## Search over pressure for a target volume per atom of MgSn5O6 (Cm)

The target is a volume per atom of 14.48 Å³ for MgSn5O6 (Cm), with a tolerance of 0.10 Å³. The setting varied is pressure, and each point is calculated with r2SCAN+D3(BJ) in GPAW 26.7.0. No settings other than 0, 3, 6 and 9 GPa can be run.

The first run, at 0 GPa, gives 16.88 Å³.

Because pressure lowers the volume per atom, a value that is too high points to 6 GPa as the next setting. That run gives 15.04 Å³.

A linear estimate from the last two points gives about 7.8 GPa. The closest setting available, 9 GPa, gives 14.51 Å³.

The tolerance is met, and the search concludes.

The runs, in the order in which they were made:

```
pressure (GPa)  volume per atom (Å³)
0                              16.88
6                              15.04
9                              14.51
```